Calculations with PBE in Quantum ESPRESSO 7.5 determine the pressure at which the lattice parameter a of CsRbPtCl6 (F-43m) comes to 9.80 Å, within 0.04 Å. Settings other than 0, 1.5, 3, 4.5 and 6 GPa are not available.

The first run, at 4.5 GPa, gives 9.64 Å. So far the value is too low, and pressure usually shortens the lattice parameters. This points to 3 GPa, which gives 9.80 Å. This meets the target within the tolerance, and no further runs are needed.